The volume per atom of Cd3HgTe4 (Cm) was to be brought to 34.16 Å³, within 0.02 Å³, by choice of the biaxial strain in the (010) plane. The runs used PBEsol in VASP. Only the settings -1.5, -1, -0.5 and 0 % were available for the runs.

The first run, at 0 %, gave 34.34 Å³. With the value so far too high, the search moved to the side indicated by the physics, because stretching a crystal usually gives it more volume. The run at -0.5 % gave 34.17 Å³. With this the target was reached within the tolerance. The search took two runs in total.